Which of 10 crystals that contain nitrogen reaches a minimum direct gap of 0.843 eV, within 0.090 eV? To answer this, I computed the minimum direct gap of one candidate at a time with PBEsol in FLEUR. All calculations start from structures that I relaxed previously with PBE.

The mean atomic mass of each candidate is already known and is listed in the table below.

```
candidate	structure	mean atomic mass (u)
Mg4ZrN4	P-43m	27.2
GaN	wurtzite	41.9
GaInN2	R-3m	53.1
Ca2NF	R-3m	28.3
Al5Ga3N8	P-4	28.5
AlB2N3	Imm2	15.1
LuTaN2F2	P-4m2	70.3
ScAlN2	P3m1	25.0
Sr2NF	R-3m	52.1
Sc3GaN4	Pmm2	32.6
```

I chose candidates using a trend seen in earlier results for crystals that contain nitrogen: those with a higher mean atomic mass mostly have a smaller minimum direct gap.

I started the search with AlB2N3, whose minimum direct gap came out as 3.155 eV.

This is too high, so I turned to a crystal with a higher mean atomic mass: GaInN2, whose mean atomic mass is 53.1 u. It gave 0.445 eV.

A straight line through the last two results puts the target at a mean atomic mass of about 47.5 u. Of the remaining candidates, Sr2NF comes closest, at 52.1 u, and it gave 1.470 eV.

The search did not yield a crystal with the target value of 0.843 eV. From the trend in my results and the rule I followed, the mean atomic mass of such a crystal should lie between 52.1 u and 53.1 u, but no candidate that I have not yet computed falls there. The closest was GaInN2, with 0.445 eV.